This record covers a search among 11 crystals that contain nickel for a density of 14.0 g/cm³ within 0.1 g/cm³. The density of each candidate was calculated individually, using HSE06 in the unnamed plane-wave code. The table below gives the known mean atomic mass for every candidate.

\begin{tabular}{lr}
\hline
candidate & mean atomic mass (u) \\
\hline
NiSn (NiAs type) & 88.7 \\
CoNi2RuSi8 (R-3m) & 41.8 \\
HfNi2Si2 (I4/mmm) & 70.4 \\
ZrNi2Si2 (I4/mmm) & 53.0 \\
TaNi2Si2 (I4/mmm) & 70.9 \\
TaNi (P4/nmm) & 119.8 \\
FeNi3 (Cu3Au type) & 58.0 \\
NiPdGe2 (P2\_1/m) & 77.6 \\
AlNiCu (Imma) & 49.7 \\
InNi3N (Pm-3m) & 61.0 \\
NbNi2Si2 (I4/mmm) & 53.3 \\
\hline
\end{tabular}

Among crystals that contain nickel, earlier data showed mean atomic mass and density mostly rising together: a higher mean atomic mass usually meant a higher density. Candidates were picked accordingly. A first calculation for NiSn returned 8.7 g/cm³. To bring the value up, a higher mean atomic mass was needed. TaNi, at 119.8 u, was calculated and returned 14.0 g/cm³. The result met the target of 14.0 g/cm³ within the tolerance, so this was the crystal being sought.